Runs with SevenNet-0+D3(BJ) in SevenNet 0.13.0 were used to locate the biaxial strain in the (001) plane at which the strain normal to the plane of Sb2As2Te5Se (Pm) equals -1.33 % to within 0.10 %. Calculations can only be done at -1, -0.5, +0.5 and +1 %.

Starting at -1 %, the result is 1.28 %. So far the value is too high. The next setting follows from the fact that a crystal that is stretched in a plane usually gets thinner across it, which points to +0.5 %. Its result is -0.64 %. A straight line through the last two runs reaches the target at about +1.04 %. The nearest available setting is +1 %, which gives -1.28 %. The value is acceptably close to -1.33 %, so no further runs are needed.